For LaGdRu4Si4 (Cmmm), the biaxial strain in the (010) plane is adjusted until the mean nearest-neighbour distance comes to 2.5700 Å, within 0.0006 Å. The mean nearest-neighbour distance is calculated with MACE-MPA-0 in MACE. Runs are available only at -0.5, 0, +0.5 and +1 %.

The first setting is 0 %. It gives 2.5622 Å.
So far the result is too low. Because stretching a crystal usually moves its atoms apart, the search moved to +1 %. That run gave 2.5699 Å.
This is within the tolerance of the target, so the search stops.